For Ta2O5 (I4/mmm), the pressure is varied until the lattice parameter c is within 0.0200 Å of 9.4515 Å. All runs use PBEsol in VASP 6.6.1. Calculations are available only at 0, 2, 4 and 6 GPa.

Run 1: 0 GPa, result 9.5872 Å. 4 GPa is chosen next. The value so far is too high, and pressure usually shortens the lattice parameters. The run with 4 GPa gives 9.4105 Å. The target falls between the values obtained at 0 GPa and 4 GPa, so the next run is at 2 GPa. Result: 9.5001 Å. Result: no setting within the tolerance. Neighbouring settings 2 GPa and 4 GPa give values on either side of 9.4515 Å. The nearer one is 4 GPa, at 9.4105 Å. Interpolating linearly, 9.4515 Å would be reached at about 3.1 GPa.